I ask which of 10 crystals of space group Cmmm has a heat capacity at 300 K of 22.2 J/(K·mol of atoms), within 0.3 J/(K·mol of atoms), and calculate the heat capacity at 300 K one candidate at a time with r2SCAN in VASP 6.6.1.

The table gives the volume per atom of every candidate, as obtained in earlier calculations.

```
candidate	volume per atom (Å³)
TaMo	16.747
Si2GeSnO8	9.211
Al3Ni5	11.338
TaAl	16.546
NbAl	16.820
Si3SnO8	8.810
TiMo	15.857
HfSi2SnO8	9.982
Al3Pt5	14.561
VMo	14.454
```

Earlier results for crystals of space group Cmmm show that those with a larger volume per atom mostly have a higher heat capacity at 300 K. I use this trend to guide the choice of the next candidate.

I begin with Si2GeSnO8 and find a heat capacity at 300 K of 16.1 J/(K·mol of atoms). The result falls short of the target. I therefore choose Al3Pt5, whose volume per atom is larger at 14.561 Å³, and obtain 24.1 J/(K·mol of atoms). Too high. A crystal with a smaller volume per atom comes next, namely Al3Ni5 at 11.338 Å³, which gives 22.8 J/(K·mol of atoms). From a linear estimate based on the last two results, I expect the target near a volume per atom of 9.850 Å³. The nearest remaining candidate is HfSi2SnO8, at 9.982 Å³, which yields 17.0 J/(K·mol of atoms). I stopped the search once no untried candidate remained with volume per atom between 9.982 Å³ and 11.338 Å³, the range implied by my results and by the search rule. In total I made four runs. The closest I came was Al3Ni5's 22.8 J/(K·mol of atoms).